Which of 12 crystals that contain tantalum has a minimum direct gap of 1.77 eV, to within 0.09 eV? We calculate the minimum direct gap with LDA in GPAW 26.7.0, one candidate at a time.

We start from values of volume per atom that were already calculated for every candidate:

| candidate | volume per atom (Å³) |
|---|---|
| ScTaSn2O6 (P4/mmm) | 12.7 |
| LaTaSiGeO8 (I-4m2) | 12.0 |
| NaTaO3 (cubic perovskite) | 11.9 |
| TaAgO3 (R-3c) | 11.6 |
| Ca2TaAlO6 (P4/mmm) | 11.2 |
| Ca2ScTaO6 (P4/mmm) | 12.4 |
| Ta2O5 (I4/mmm) | 18.3 |
| YTaSiGeO8 (I-4m2) | 11.2 |
| TaAlSiGeO8 (I-4m2) | 9.9 |
| ScTaO4 (P-4m2) | 10.0 |
| KTaO3 (cubic perovskite) | 12.3 |
| TaCu3Te4 (P-43m) | 24.1 |

Earlier results for crystals that contain tantalum show that those with a larger volume per atom mostly have a smaller minimum direct gap. We use this to guide the choice.

The first candidate is TaCu3Te4, and its minimum direct gap comes out as 1.55 eV. The value lies below the target. Moving to a smaller volume per atom, we calculate Ta2O5, whose volume per atom is 18.3 Å³, and get 1.54 eV. Contrary to the rule of thumb, Ta2O5 took us further from the target. The volume per atom is evidently not the only factor, so we carry on. We fall short of the target, so the next candidate is ScTaSn2O6, with a smaller volume per atom of 12.7 Å³. Its result is 1.52 eV. The value for ScTaSn2O6 lies further from the target, which the rule of thumb did not predict. So the volume per atom is not all that matters, and we go on. We fall short of the target, so the next candidate is TaAgO3, with a smaller volume per atom of 11.6 Å³. Its result is 1.74 eV. This is the crystal we were looking for, and the search ends here after four runs.